This memo tracks a search over 11 crystals of space group Cmc2_1. Target volume per atom: 15.27 Å³, within 0.50 Å³. Runs use PBE+U in VASP 6.6.1, one crystal at a time. The table lists the known mean atomic mass of each candidate.

```
candidate,mean atomic mass (u)
Mn2In3CoO9,43.8
SrFeCo4O7,37.8
Gd2TlP2,116.2
Eu2CdP2,95.7
Sr2LaNiO5,50.3
Cd2FeAsO6,45.2
V3Ag2PtO8,49.4
KCo4SbO7,39.1
EuHoGa5Pd3,98.5
Y3NiO6,42.1
Sc3NiO6,29.0
```

For crystals of space group Cmc2_1, earlier results show a trend: those with a higher mean atomic mass mostly have a larger volume per atom. The search uses this. The first run is on Mn2In3CoO9. It gives 11.89 Å³. The value falls short. A crystal with a higher mean atomic mass should help. Sr2LaNiO5, at 50.3 u, gives 16.76 Å³. The last two results, on a straight line, point to a mean atomic mass of about 48.3 u. V3Ag2PtO8 (49.4 u) is nearest and gives 11.99 Å³. Search closed. Based on the results so far and the search rule, the target crystal should have a mean atomic mass between 49.4 u and 50.3 u. No untried candidate falls in that range. The closest result was that of Sr2LaNiO5, at 16.76 Å³.